We want to find the pressure at which the lattice parameter c of SiO2 (Cc) reaches 7.752 Å, within 0.030 Å. To answer this, we run calculations with r2SCAN in GPAW. Our runs are limited to the settings 0, 3, 6 and 9 GPa.

The search starts at 3 GPa, where the result is 7.987 Å. The current value is too high, and pressure usually shortens the lattice parameters. The next setting is therefore 6 GPa. It returns 7.847 Å. From a linear estimate based on the last two runs, we expect the target near 8.0 GPa. We run at 9 GPa, the closest available setting, and obtain 7.757 Å. The result falls within the tolerance, so no further run is needed.